### Sr2ZrRuO6 (I4/m) and biaxial strain in the (100) plane: a step-by-step search for a wanted mean nearest-neighbour distance

Our question is at what biaxial strain in the (100) plane the mean nearest-neighbour distance of Sr2ZrRuO6 (I4/m) reaches 2.1252 Å, allowing a tolerance of 0.0020 Å. To answer it, we run calculations with MACE-MPA-0 in MACE. Only -2.4, -1.6, -0.8 and 0 % are available as settings for the runs, and any answer must be chosen from among them.

To get started, we calculate at 0 % and obtain 2.1466 Å. Because the current value is too high, we need to push it the other way. Here a basic physical fact helps: stretching a crystal usually moves its atoms apart. Following it, we choose -0.8 % and obtain 2.1365 Å.

Using a straight line through the last two points, we estimate that the target lies at about -1.70 %. The run at -1.6 %, the nearest available setting, yields 2.1262 Å. This is close enough to 2.1252 Å to count as a match, so no further runs are needed. In total we made three runs.